Calculations with r2SCAN in VASP 6.6.1 determine the share of Pt replaced by Pd at which the shear modulus of PtS (P4_2/mmc) comes to 30.40 GPa, within 0.70 GPa. Runs can be performed at 0, 25, 50, 75 and 100 % and at no other setting.

Starting at 100 % gives 21.46 GPa. The first run sat at one end of the settings and fell short of the target. Only one side is left to search, so 50 % comes next, with 28.30 GPa. A straight line through the last two runs reaches the target at about 35 %. The nearest available setting, 25 %, gives 31.89 GPa. The search ends without a match. Settings 25 % and 50 % are neighbours whose results bracket 30.40 GPa, yet both fall outside the tolerance. Closest is 25 %, at 31.89 GPa, and a straight line between the two results meets the target near 35 %.